### Searching among crystals that contain sulfur for a target minimum direct gap

Out of 10 crystals that contain sulfur, we wanted the one whose minimum direct gap is 5.793 eV, give or take 0.090 eV. Each candidate was calculated in turn with TASK, using GPAW 26.7.0. The crystal structures themselves had been relaxed beforehand with a different method, PBEsol.

Before starting, we already had the mean atomic mass for all candidates, given in the following table.

```
candidate,mean atomic mass (u)
Zn4Te2SeS (Amm2),78.5
Al2AgAuS4 (P222_1),60.9
KInS2 (R-3m),54.5
Cd3HgS4 (P3m1),83.3
In2Cu2Te3S (C2),96.4
ZrS2 (P4_2/nmc),51.8
Cd2HgSeS2 (Imm2),94.8
CdHgS2 (P3m1),94.3
CdZnS2 (P-4m2),60.5
Mg2SO (P4/mmm),24.2
```

Among crystals that contain sulfur, a higher mean atomic mass has mostly gone with a smaller minimum direct gap in earlier results. I used that to guide the choice. The search begins with Cd3HgS4. Its minimum direct gap is 1.551 eV. Since the value falls short, the next candidate is Mg2SO, whose mean atomic mass of 24.2 u is lower. The result is 5.755 eV. That is close enough to 5.793 eV, so the search stops with this crystal.